Which of 14 crystals of space group P3m1 has a maximum zone-centre phonon frequency without LO shift of 686.5 cm⁻¹, within 20.0 cm⁻¹? To answer this, PBE calculations are run in VASP on one candidate after another. The mean nearest-neighbour distance of each candidate, known from earlier calculations, is listed in the table below.

```
candidate   mean nearest-neighbour distance (Å)
CdGeBiN                                   2.208
Al3Sb2As                                  2.589
MgCd2S3                                   2.514
InAgSn                                    2.995
MgMnO2                                    2.014
GaIn2SbP2                                 2.581
AlIn2Sb2As                                2.673
K2Cd2SbP                                  2.938
Mg2HgTe2S                                 2.660
ZrCdSeC                                   2.236
Mg4TeSe2S                                 2.575
ZrSi7C8                                   1.917
ScAlInN3                                  2.191
Al2GaAsN2                                 2.025
```

Earlier results for crystals of space group P3m1 indicate that a larger mean nearest-neighbour distance mostly goes together with a lower maximum zone-centre phonon frequency without LO shift. The choice of candidates was based on this.

The first calculation is made for Al3Sb2As and gives 344.1 cm⁻¹.

Since the result lies below the target, the next candidate should have a smaller mean nearest-neighbour distance. This is Al2GaAsN2, with 2.025 Å, and its calculation gives 687.8 cm⁻¹.

Since this lies within the tolerance, the crystal in question is the one sought, and the search stops after two runs.